## Picking one of the crystals of space group R-3m that contain palladium by its Young's modulus

I looked for a crystal among 12 crystals of space group R-3m that contain palladium whose Young's modulus is 210.0 GPa to within 5.0 GPa, computing one at a time with PET-OMat-S in UPET. The formation energy of every candidate is already known from previous calculations:

```json
[
  {"candidate": "LaPd2Si", "formation energy (eV/atom)": -0.842},
  {"candidate": "Fe2CoPd", "formation energy (eV/atom)": 0.059},
  {"candidate": "CoPdSi2Ge2", "formation energy (eV/atom)": -0.251},
  {"candidate": "Zr2FePd3", "formation energy (eV/atom)": -0.442},
  {"candidate": "Ni3Pd", "formation energy (eV/atom)": 0.064},
  {"candidate": "Sr2Pd3Pt", "formation energy (eV/atom)": -0.699},
  {"candidate": "NiPdSi4", "formation energy (eV/atom)": -0.261},
  {"candidate": "Ni2PdPt", "formation energy (eV/atom)": -0.004},
  {"candidate": "FePd", "formation energy (eV/atom)": -0.002},
  {"candidate": "FeCo2Pd4", "formation energy (eV/atom)": 0.038},
  {"candidate": "Co3Pd2", "formation energy (eV/atom)": 0.086},
  {"candidate": "Cu3Pd2", "formation energy (eV/atom)": -0.032}
]
```

Going by past results for crystals of space group R-3m that contain palladium, those with a higher formation energy mostly show a higher Young's modulus, and the candidate is chosen accordingly.

Cu3Pd2 goes first and gives a Young's modulus of 146.1 GPa. Fell short. Next, Ni3Pd, whose formation energy is higher at 0.064 eV/atom, gives 210.4 GPa. It matches 210.0 GPa, which ends the search after two runs.